Among 11 crystals of space group Cmmm, the aim was a density of 7.3 g/cm³ to within 0.3 g/cm³. Each candidate was calculated in turn with PBEsol in the unnamed plane-wave code.

Below is the mean atomic mass of each candidate, which was known before the search.

| candidate | mean atomic mass (u) |
|---|---|
| La3Pb7 | 187 |
| TaAl6W | 66 |
| VBiSe4 | 96 |
| YSc4GaN6 | 35 |
| Zr2HfVN4 | 58 |
| Al3Cu | 36 |
| AlMo2B2 | 48 |
| TaWMo4 | 125 |
| Sc2InF9 | 31 |
| Lu3InN4 | 87 |
| Zr3TaC4 | 63 |

We relied on a trend seen earlier for crystals of space group Cmmm, where those with a higher mean atomic mass mostly also had a higher density.

First, YSc4GaN6 was calculated and gave 5.1 g/cm³.

Too low: the next choice was TaAl6W, whose mean atomic mass was higher at 66 u. The result was 7.2 g/cm³.

This crystal was the one sought, which ended the search.